## On the choice of strain along [010] under uniaxial stress that gives Mo4TeSe6S (Pm) a desired minimum direct gap

The question here is at which strain along [010] under uniaxial stress the minimum direct gap of Mo4TeSe6S (Pm) reaches 1.06 eV, within 0.01 eV, and calculations with PBE+D3(BJ) in VASP 6.6.1 are used to answer it. The calculations, however, can be carried out only at the settings 0, +1.5, +3 and +4.5 %, and the answer must therefore be sought among these values.

The first run, at 0 %, gives 1.01 eV. The search began at an end of the available settings, where the result proved too low. With every remaining option on the opposite side, the natural next step was +1.5 %, and it produced 1.06 eV. With this value inside the tolerance, the search comes to an end.